# Candidates from crystals of space group R3m that contain nitrogen for a required minimum direct gap

The task is to pick out, from 11 crystals of space group R3m that contain nitrogen, a crystal whose minimum direct gap is 0.913 eV within 0.100 eV. Candidates are run one after another with r2SCAN in VASP. From previous calculations, the mean nearest-neighbour distance of each candidate is as follows.

| candidate | mean nearest-neighbour distance (Å) |
|---|---|
| NaSeCN | 1.687 |
| AlSbPN | 2.129 |
| Al2Ga3N5 | 1.915 |
| Al3B4N7 | 1.619 |
| B5P3N2 | 1.740 |
| Ca2AuN | 2.602 |
| Y2Sc2InN5 | 2.326 |
| Al2B3N5 | 1.621 |
| NaAsNCl | 2.363 |
| AlN | 1.889 |
| Y3Sc4N7 | 2.328 |

In earlier results for crystals of space group R3m that contain nitrogen, a smaller minimum direct gap was mostly found together with a larger mean nearest-neighbour distance. This steers the choice.

Run 1: Al3B4N7, with a minimum direct gap of 4.665 eV.

Result above target. Next candidate Y3Sc4N7, whose mean nearest-neighbour distance of 2.328 Å is larger. It gives 1.095 eV.

From a linear estimate the target should lie at a mean nearest-neighbour distance of about 2.364 Å. The nearest candidate still untried is NaAsNCl, at 2.363 Å, which gives 2.046 eV.

Against the rule of thumb, NaAsNCl ends up further from the target. Evidently the mean nearest-neighbour distance alone does not decide it. Continuing the search. Since the last result is too high, tried Ca2AuN (a larger mean nearest-neighbour distance, 2.602 Å) and got 0.980 eV.

This crystal meets the target of 0.913 eV. Search ended after four runs.